Which of 11 crystals of four elements has a minimum optical phonon frequency of 185.22 cm⁻¹, within 6.00 cm⁻¹? The minimum optical phonon frequency is calculated with vdW-DF-cx in SIESTA 5.4.2, one candidate at a time. We start from earlier calculations of the bulk modulus. The table gives it for every candidate.

\begin{tabular}{lrr}
\hline
candidate & structure & bulk modulus (GPa) \\
\hline
ZnPbSeS & R3m & 71 \\
LiHfAlPd & F-43m & 125 \\
Sc2GaInS6 & R3 & 84 \\
KNaAl2Te4 & I422 & 25 \\
Li2TaSbO6 & R3 & 133 \\
LiTiAlPd & F-43m & 121 \\
Cd2HgSeS2 & P3m1 & 55 \\
Sc2GaInSe6 & R3 & 68 \\
Al3CuP2Te2 & P-4m2 & 68 \\
AlHgSbSe & R3m & 52 \\
Ba2CuO2F & R-3m & 47 \\
\hline
\end{tabular}

For crystals of four elements, bulk modulus and minimum optical phonon frequency mostly rise together in earlier results. A higher bulk modulus thus points to a higher minimum optical phonon frequency. This rule is limited to crystals of four elements. The search begins with Al3CuP2Te2. The result is 46.72 cm⁻¹. The result is below the target, so we pick a crystal with a higher bulk modulus. This is Li2TaSbO6, with 133 GPa. It yields 182.74 cm⁻¹. This is within the tolerance. The search is complete.